## Finding the pressure that gives NbCu2 (P6_422) a target density

At which pressure does the density of NbCu2 (P6_422) come to 8.487 g/cm³, within 0.010 g/cm³? This is determined here with PBE calculations carried out in Quantum ESPRESSO 7.5. Runs can be carried out only at 0, 1.5, 3 and 4.5 GPa, so the answer has to be found among these settings.

The search begins at 4.5 GPa, where the result is 8.693 g/cm³. So far the value is too high. Since pressure raises the density, the next setting should lie on the side that corrects this, and 3 GPa was chosen. It gave 8.625 g/cm³. The last two runs define a straight line that crosses the target at about 0.0 GPa. Of the available settings, 0 GPa is closest, and it yields 8.486 g/cm³. This result lies close enough to the target, so no further runs are needed.

The runs discussed so far are summarised in the table below, which keeps the order in which they were performed.

```
pressure (GPa)	density (g/cm³)
4.5	8.693
3	8.625
0	8.486
```